The surface energy of AlB2 (P6/mmm) depends on the thickness of a film with (10-11) faces. Runs with r2SCAN in the unnamed plane-wave code are used to find where it comes to 1.726 J/m², within 0.010 J/m². Runs can only be done at 6.1, 10.2, 14.2 and 18.3 Å. Nothing in between is available.

The first run, at 10.2 Å, gives 1.535 J/m².

Too low so far, and one run alone gives no direction. At 14.2 Å, the second run yields 1.496 J/m².

Moving in the opposite direction, to 6.1 Å, gives 1.726 J/m².

That is close enough to the target of 1.726 J/m², so the search stops here after three runs.